## Searching crystals that contain nitrogen for a wanted density

The search runs over 9 crystals that contain nitrogen. The target density is 6.0 g/cm³, within 0.3 g/cm³. One candidate at a time gets a PBE calculation in the unnamed plane-wave code.

For each candidate, the mean atomic mass is already known. Here it is:

<table>
<tr><th>candidate</th><th>structure</th><th>mean atomic mass (u)</th></tr>
<tr><td>ZrTiN</td><td>P4/nmm</td><td>51.03</td></tr>
<tr><td>Ga2C3N6</td><td>R-3c</td><td>23.59</td></tr>
<tr><td>TiWN</td><td>P-6m2</td><td>81.90</td></tr>
<tr><td>ZrTa2N4</td><td>Pmma</td><td>72.74</td></tr>
<tr><td>Hf3AlN4</td><td>I4/mmm</td><td>77.31</td></tr>
<tr><td>AlN</td><td>R-3m</td><td>20.49</td></tr>
<tr><td>C5N</td><td>F-43m</td><td>12.34</td></tr>
<tr><td>GaIn3Sb2N2</td><td>P4/mmm</td><td>85.71</td></tr>
<tr><td>Ca3MgN2</td><td>R32</td><td>28.76</td></tr>
</table>

Here is a rule of thumb for crystals that contain nitrogen. When the mean atomic mass is higher, the density is mostly higher, too. Earlier results support this, and we use it to choose.

We calculate AlN first and get 4.0 g/cm³. Below target. We go to Ca3MgN2, with its higher mean atomic mass of 28.76 u, and get 2.4 g/cm³. With Ca3MgN2, we got further from the target. The rule of thumb did not hold here. The mean atomic mass clearly is not the whole story. We fell short. So we pick ZrTiN, which has a higher mean atomic mass of 51.03 u. The result is 6.0 g/cm³. This is close enough to 6.0 g/cm³. So this crystal is the one we wanted.